Goal: find the strain along [0001] under uniaxial stress at which the minimum direct gap of ScInN2 (R-3m) reaches 3.24 eV, within 0.02 eV. Calculations with HSEsol+SOC in the unnamed plane-wave code. The crystal structures used here had been relaxed with PBE. Only -1.5, 0, +1.5 and +3 % are open for calculation.

Run 1: +3 %, result 3.04 eV. Starting at an end of the range gave a value that was too low. That leaves settings on one side only. The next run uses 0 % and gives 3.41 eV. A straight line through the last two runs reaches the target near +1.4 %. Nearest available setting +1.5 % gives 3.24 eV. This is within tolerance of the target, so the search ends.